Question: which of 10 crystals that contain indium has a minimum direct gap of 1.1 eV, within 0.1 eV? The minimum direct gap is calculated for one candidate at a time, with rSCAN in VASP. Known mean nearest-neighbour distance values for the candidates, from earlier calculations:

\begin{tabular}{lr}
\hline
candidate & mean nearest-neighbour distance (Å) \\
\hline
Al3InP4 (R3m) & 2.3811 \\
Al3InSb4 (R3m) & 2.6908 \\
AlInSbAs (P3m1) & 2.5639 \\
In2TeS (Fmmm) & 2.8261 \\
InP (wurtzite) & 2.5526 \\
Al3InAs4 (R3m) & 2.4724 \\
Mg2In2CdSiO8 (Cm) & 1.9238 \\
Al2GaIn2Sb5 (Cm) & 2.7017 \\
Ga2InAs3 (P3m1) & 2.4832 \\
InAlN2 (P3m1) & 1.9483 \\
\hline
\end{tabular}

For crystals that contain indium, earlier results link a larger mean nearest-neighbour distance with a smaller minimum direct gap in most cases. Candidates are picked with this in mind. Beginning with Mg2In2CdSiO8 gives 2.0 eV. The result is above target. Next comes Al3InP4, whose mean nearest-neighbour distance is larger at 2.3811 Å, and it gives 2.5 eV. Contrary to the guide, Al3InP4 gives a result further from the target. The search goes on with the mean nearest-neighbour distance as a rough pointer only. To bring the value down, In2TeS is chosen (mean nearest-neighbour distance 2.8261 Å, larger). Result: 0.2 eV. A straight line through the last two results puts the target at a mean nearest-neighbour distance of about 2.6520 Å. Nearest among those left is Al3InSb4 (2.6908 Å), which gives 1.2 eV. This is the crystal that was looked for, so the search stops here.